Which of these 11 crystals of space group P4mm has a density of 5.3 g/cm³, within 0.3 g/cm³? We calculate the density one candidate at a time, using PBE in SIESTA 5.4.2. Candidates and their known mean atomic mass:

```
candidate   mean atomic mass (u)
NbAlCoRu                    70.0
Ti2ZnPt                     89.0
CaZr2PbO6                   52.6
BaTiO3                      46.6
Fe3PdPt                     93.8
NaSr2CBr                    58.0
Al9CuAgIr                   50.5
Al3Co3CuPt                  64.5
KSnO3                       41.2
ZrTaCu2                     99.8
PtRhMo2                    122.5
```

Earlier results for crystals of space group P4mm show that a higher mean atomic mass mostly goes with a higher density. This guides the choice.

Run 1 is Fe3PdPt. The density comes out at 11.5 g/cm³. Above target. Next candidate: KSnO3, whose mean atomic mass is lower at 41.2 u. Result: 3.9 g/cm³. A linear estimate puts the target at about 50.9 u in mean atomic mass. The nearest candidate left is Al9CuAgIr, with 50.5 u. Result: 5.4 g/cm³. Al9CuAgIr gives 5.4 g/cm³. This is within tolerance. Done in three runs.